Question: which of 10 crystals of space group P4/nmm has a mean nearest-neighbour distance of 2.079 Å, within 0.020 Å? Mean nearest-neighbour distance was calculated one candidate at a time with HISS in the unnamed plane-wave code.

Candidates with their known mean atomic mass:

| candidate | mean atomic mass (u) |
|---|---|
| TiTa2N | 105.9 |
| LaSnO | 91.2 |
| TaPd | 143.7 |
| SrCuSeF | 62.3 |
| TiMo2N | 63.4 |
| NiSiGe | 53.1 |
| LaPbO | 120.7 |
| TiV2N | 40.9 |
| TiCu | 55.7 |
| Lu2BiN | 143.2 |

Previous results for crystals of space group P4/nmm say that a higher mean atomic mass mostly means a larger mean nearest-neighbour distance, at least within this group. The search relies on that. SrCuSeF first: 2.499 Å. That is above target. Next is TiV2N, with a lower mean atomic mass of 40.9 u. Result: 2.081 Å. This crystal meets the target within the tolerance. Total: two runs.